For SrCaSn2O6 (P4/mmm), find the pressure that gives a density of 5.87 g/cm³, within 0.01 g/cm³. Method AM05, program SIESTA. Only 0, 1.5, 3 and 6 GPa are available as settings.

The first setting, 0 GPa, gives 5.67 g/cm³.

Because pressure raises the density and the current value is too low, 3 GPa is tried next. It gives 5.77 g/cm³.

The last two points, joined by a straight line, give about 6.0 GPa. Closest available is 6 GPa, giving 5.88 g/cm³.

The target of 5.87 g/cm³ is met within tolerance, so the search stops here.